To find the biaxial strain in the (001) plane at which Ga2In2SbAs3 (Cm) attains a density of 5.589 g/cm³, within 0.020 g/cm³, we performed a series of PET-OMAD-S calculations with UPET 0.3.1. Since runs are possible only at -4.5, -3, -1.5 and 0 %, the answer is restricted to these values.

We began at 0 %, where the calculation yields 5.550 g/cm³.

It is known that stretching a crystal usually lowers its density. As the current result was too low, this pointed to -3 % as the next setting, and the run there gave 5.739 g/cm³.

The results at -3 % and 0 % enclose the target, and a run at -1.5 %, between these two, gives 5.643 g/cm³.

Between the neighbouring settings -1.5 % and 0 % the result passes the target of 5.589 g/cm³, yet neither setting gives a value within the tolerance, so the search concluded without a match. The nearer result belongs to 0 % (5.550 g/cm³), and interpolating linearly suggests the target would be met at about -0.6 %.

The runs described above are summarized in the following table in the sequence in which they were made.

```
strain (%),density (g/cm³)
0,5.550
-3,5.739
-1.5,5.643
```